**Finding the right biaxial strain in the (001) plane for a chosen density in LaCo2B2 (I4/mmm)**

At which biaxial strain in the (001) plane does the density of LaCo2B2 (I4/mmm) reach 7.01 g/cm³, within 0.01 g/cm³? Calculations with r2SCAN in GPAW can answer this. Runs were possible at a fixed set of settings only. These were -0.8, 0, +0.8 and +1.6 %.

The search begins at +0.8 %, with a result of 6.92 g/cm³. The current value is too low. Here the physics helps, since stretching a crystal usually lowers its density. The next setting is therefore -0.8 %. It gives 7.05 g/cm³.

Draw a straight line through the last two points. It reaches the target near -0.31 %. At 0 %, the nearest option, the result is 6.99 g/cm³. So the search stops here. The results for -0.8 % and 0 %, which are neighbours, enclose 7.01 g/cm³. Still, neither is within the tolerance. The closer result belongs to 0 %: 6.99 g/cm³. A straight line between the two would meet the target at about -0.27 %.